**A search among crystals that contain oxygen for a chosen density**

Among 17 crystals that contain oxygen, we look for a density of 7.2 g/cm³, within 0.1 g/cm³. Calculations with MACE-MPA-0 in MACE test the candidates one after another.

Each candidate comes with a known mean atomic mass:

```
candidate	mean atomic mass (u)
MgCd3O4 (Pm-3m)	53
Al6O (R-3m)	25
La3TaO7 (Cmmm)	65
SrCaPt2O6 (P-6m2)	61
Zn2GeO3 (P3m1)	42
GdO (zinc blende)	87
CaRu2PbO6 (P4/mmm)	55
Cu5Ag3O4 (C2)	59
LuTaO4 (I-4m2)	70
LiInO2 (P6_3/mmc)	38
NaCu4O4 (P-3m1)	38
AlGaIn2Cd2O8 (R3m)	49
SrHfO3 (Pnma)	63
HfTiGe2O8 (I-4)	42
Mg4CdO5 (Immm)	29
GeSnO3 (cubic perovskite)	48
La2TiNiO6 (P4/mmm)	48
```

Among crystals that contain oxygen, a higher mean atomic mass mostly goes with a higher density. Earlier results show this. We use it to pick the next candidate. We start with LiInO2. The result is 4.6 g/cm³. That is too low. So a crystal with a higher mean atomic mass comes next: SrHfO3, whose mean atomic mass is 63 u. It gives 7.5 g/cm³. The value is above the target. Next is Cu5Ag3O4, with a lower mean atomic mass of 59 u. It gives 6.4 g/cm³. By a straight line through the last two points, the target needs a mean atomic mass near 62 u. SrCaPt2O6 is closest, at 61 u, and gives 7.2 g/cm³. This is within the tolerance. It is the crystal we were looking for.